## TaWCN (R3m): finding the strain along [0001] under uniaxial stress that gives a target transverse strain

To find the strain along [0001] under uniaxial stress at which TaWCN (R3m) has a transverse strain of −0.542 %, within 0.100 %, a series of PET-MAD-S 1.6 calculations was run in UPET. Only the settings -3, -1.5, +1.5 and +3 % were available for the runs.

At −1.5 %, the first calculation gives a value of 0.543 %. At this point the result is too high. It is known that a crystal that is stretched in one direction usually shrinks across it. This points the search toward +3 %, where the value is −0.988 %.

A straight line through the last two runs reaches the target at about +1.7 %. The nearest available setting is +1.5 %, which gives −0.473 %. The result lies within the tolerance, and the search is complete after three runs.